# A target density among crystals of space group Immm

Here 13 crystals of space group Immm are searched for a density of 5.53 g/cm³, within 0.10 g/cm³, with one candidate at a time calculated by MACE-MPA-0+D3(BJ) in MACE. The table below lists the mean atomic mass, already known, for each candidate.

| candidate | mean atomic mass (u) |
|---|---|
| Mg2SnSe3 | 67.4 |
| Zr3HfO8 | 48.3 |
| TiSn3O8 | 44.3 |
| NaC | 17.5 |
| HfTi3O8 | 37.5 |
| Ag5I2F3 | 85.0 |
| Si2GeSnO8 | 31.3 |
| TaNbP2O8 | 38.6 |
| Y2InN3 | 55.8 |
| HfSi3O8 | 32.6 |
| LuTaO4 | 70.0 |
| Si3SnO8 | 27.6 |
| YAl4N5 | 26.7 |

The choice is guided by earlier results for crystals of space group Immm: in these, a higher mean atomic mass mostly comes with a higher density.

First comes YAl4N5, with a density of 4.57 g/cm³. Next, because the value is too low, comes HfTi3O8, whose mean atomic mass of 37.5 u is higher. Its result is 5.66 g/cm³. Next, because the value is too high, comes Si2GeSnO8, whose mean atomic mass of 31.3 u is lower. Its result is 5.52 g/cm³. Since this is within the tolerance of the target value, this crystal is the one that was looked for, found after three runs.